## Adjusting the pressure to set the minimum direct gap of NaBr (rock salt)

To determine at which pressure the minimum direct gap of NaBr (rock salt) comes to 4.7 eV (within 0.1 eV), we performed a series of PBEsol calculations with GPAW 26.7.0. Runs can be carried out only at 0, 1.5, 3 and 6 GPa, with no intermediate settings.

At 0 GPa, the initial run returns 4.1 eV. With the first run placed at one end of the range of settings and its result too low, all remaining candidates lie on a single side. Among them, 1.5 GPa comes next, and it gives 4.3 eV. The last step went in the right direction but not far enough, so we continued further to 3 GPa, which gives 4.4 eV. According to a linear estimate from the last two runs, the target is reached at about 7.5 GPa. At 6 GPa, the closest available setting, we find 4.7 eV. The result lies close enough to 4.7 eV to fall within the tolerance, and no further runs are needed.